# Dependence of the shortest interatomic distance of W (fcc) on pressure

The question addressed was at what pressure the shortest interatomic distance of W (fcc) would be 2.811 Å, with a tolerance of 0.002 Å. It was answered by a series of PBEsol calculations in the unnamed plane-wave code. Only the settings -2, -1, 0, 0.3, 0.7, 1.5, 3, 5, 7.5 and 10 GPa were accessible to the calculations.

The initial setting was 0 GPa, for which 2.828 Å was obtained. The current value was too high, and because pressure usually brings the atoms closer together, the search turned to the side this implied. At 1.5 GPa the result was 2.822 Å.

A straight line through the last two results reached the target at about 4.25 GPa. The nearest available setting was 5 GPa, which gave 2.812 Å. The value was within the tolerance, so the search concluded after three runs.